Using LDA in SIESTA 5.4.2, I looked for the pressure at which the band gap of HfSnPb2O6 (P4/mmm) equals 2.461 eV to within 0.004 eV. Before these calculations, I had relaxed the crystal structures with PBEsol. The settings available to me were limited to 0, 4, 8 and 16 GPa.

My first run, at 16 GPa, gives 2.470 eV. At the edge of the available range, the first setting gives a value above the target. The search is thus restricted to one side. Setting 4 GPa is tried next and yields 2.443 eV. 4 GPa and 16 GPa lie on either side of the target, so 8 GPa is the natural next step. It gives 2.461 eV. Since this is within the tolerance, there was no need for another run.

For completeness, here are all the runs described above, in the order I made them.

| pressure (GPa) | band gap (eV) |
|---|---|
| 16 | 2.470 |
| 4 | 2.443 |
| 8 | 2.461 |